This search goes through 11 crystals that contain lithium until one reaches a formation energy of -1.84 eV/atom within 0.09 eV/atom. Calculations use MACE-MPA-0 in MACE, one candidate at a time. The volume per atom of each candidate is known from earlier calculations:

| candidate | structure | volume per atom (Å³) |
|---|---|---|
| Li2Nb2PbO7 | I4/mmm | 12.5 |
| LiPt7 | Fm-3m | 15.1 |
| Sr2Li2Mg2O5 | P-3m1 | 12.1 |
| Li2ScBiS4 | C2/m | 20.0 |
| NaLiTiCu2Se4 | P-42m | 24.3 |
| LiNbSO | Pmm2 | 16.0 |
| LiPt3 | Cu3Au type | 14.4 |
| Li4CdRh2Pb | R3m | 16.3 |
| Na3LiC2O6 | Cm | 12.4 |
| LiSbSe2 | I4_1/amd | 23.3 |
| LiAg3Rh2O6 | C2/m | 12.9 |

Previous results for crystals that contain lithium show volume per atom and formation energy rising together in most cases, with a larger volume per atom usually paired with a higher formation energy. This guides the selection.

1. The search begins with NaLiTiCu2Se4, whose formation energy is -0.88 eV/atom.
2. The result is above the target. We move to a smaller volume per atom and try Li2ScBiS4 (20.0 Å³), which gives -1.25 eV/atom.
3. A linear estimate from the last two results points to a volume per atom near 13.1 Å³. The closest remaining candidate is LiAg3Rh2O6, at 12.9 Å³, with a result of -0.83 eV/atom.
4. The result for LiAg3Rh2O6 moved away from the target, against the rule of thumb, so the volume per atom is not all that counts. Since the value is too high, we choose Sr2Li2Mg2O5, whose volume per atom is smaller at 12.1 Å³. The result is -2.46 eV/atom.
5. The last two results, on a straight line, reach the target at a volume per atom of about 12.4 Å³. We take Na3LiC2O6 (12.4 Å³), the nearest remaining, and get -1.89 eV/atom.

This is the crystal the search was looking for.